Calculations (PBE, GPAW) are used to find at which biaxial strain in its plane the mean nearest-neighbour distance of ZrSnTe2Se2 (single layer) equals 2.798 Å, to within 0.002 Å. Only the settings -1.2, 0, +1.2 and +2.4 % are available for calculation.

Starting at 0 %, a value of 2.786 Å is found.

The value so far is too low. Since stretching a crystal usually moves its atoms apart, the next setting was taken on the side this indicates: +2.4 %, which gave 2.804 Å.

By a straight line through the two latest results, the target lies at about +1.6 %. The run at +1.2 %, nearest to it, gives 2.795 Å.

Neither +1.2 % nor +2.4 % gives a result within the tolerance, although the target of 2.798 Å lies between their results and no setting exists between the two. Closest result: 2.795 Å, for +1.2 %. The target would be reached at about +1.6 % on a straight line between the two results.